The search covers 11 single layers. The target is an ionisation energy of 5.527 eV with a tolerance of 0.100 eV, and each candidate is calculated singly with r2SCAN+D3(BJ) in VASP. The crystal structures were relaxed beforehand with PBEsol.

Earlier calculations give the band gap of each candidate. The values are listed below.

```
candidate,band gap (eV)
ZnCdCl4,4.959
Si3As2P,1.741
Ge5SnSe8S4,0.412
GeSnPb6I16,2.421
GeSn2Se4S2,0.789
SiAs,1.821
GeP,1.965
Si3AsP2,1.851
CaZnCl4,4.971
MgZnCl4,5.424
SnPb3I8,2.487
```

In single layers, the ionisation energy has mostly increased with the band gap in earlier results. The search relies on this tendency when choosing candidates.

For the first candidate, Si3AsP2, the ionisation energy is 5.814 eV. Since the result is too high, a candidate with a smaller band gap is chosen. SiAs has a band gap of 1.821 eV and gives 5.581 eV. This crystal is therefore the one sought, and the search ends.